Which pressure gives ZnSbAsO (P4/nmm) a density of 6.9 g/cm³, within 0.1 g/cm³? Each run is a SevenNet-0 calculation in SevenNet. The available settings are 0, 3, 6 and 12 GPa, and no runs can be made at other values.

At 12 GPa the calculation gives 7.3 g/cm³.

So far the result is too high. Because pressure raises the density, the search moves to 6 GPa. The result there is 6.9 g/cm³.

That lies close enough to the target of 6.9 g/cm³, and the search stops here after two runs.